# Searching crystals of three elements for a given minimum direct gap

Which of 10 crystals of three elements has a minimum direct gap of 4.0 eV, within 0.2 eV? The minimum direct gap was calculated for one candidate at a time with HSE06@PBE in GPAW. All calculations start from structures relaxed with PBE.

Each candidate is listed below together with its known mean atomic mass.

| candidate | structure | mean atomic mass (u) |
|---|---|---|
| Si7Ge8Sn | Cm | 56.0 |
| AuHO2 | Pmn2_1 | 57.5 |
| Li6Hf2O7 | C2/c | 34.0 |
| Ge3Sn3N8 | P-6 | 49.0 |
| MgWO4 | P2/c | 45.4 |
| NbPO5 | P4/nmm | 29.1 |
| K2WO4 | spinel | 46.6 |
| Sr3SnSe | P3m1 | 92.1 |
| ZnPbTe2 | P6_3mc | 131.9 |
| MgSnO3 | R32 | 38.2 |

Earlier results for crystals of three elements show that those with a higher mean atomic mass mostly have a smaller minimum direct gap. This tendency guides the choice of the next candidate.

For Sr3SnSe, the first candidate, the calculated minimum direct gap is 1.0 eV. The next candidate is Ge3Sn3N8, selected for its lower mean atomic mass of 49.0 u, since the previous value was too low. Its result is 1.7 eV. As the result falls short of the target, the search moves to a lower mean atomic mass. The next candidate, NbPO5 (29.1 u), yields 5.6 eV. Linear estimate from the last two points: target at a mean atomic mass of about 37.3 u. Closest remaining candidate: MgSnO3, at 38.2 u. Result: 3.9 eV. This is the crystal that was looked for, and the search concludes after four runs.